### Working out the pressure needed for a given change in volume per atom in HfSn3SeS7 (P3m1)

What we set out to find was the pressure that brought the change in volume per atom of HfSn3SeS7 (P3m1) to -9.39 % within 0.40 %, using PBE+D3(BJ) calculations in VASP 6.6.1. Only the settings 1.5, 3, 4.5 and 6 GPa are admissible for the calculations.

We started at 6 GPa and got -11.38 %. That first run, at the outermost setting, gave a value that was too low. Nothing lay past it, so we went the other way to 3 GPa, and the result was -7.11 %.

A straight line through the last two runs reached the target at about 4.6 GPa. The nearest setting available was 4.5 GPa, and it gave -9.43 %. That was within the tolerance, so we stopped there.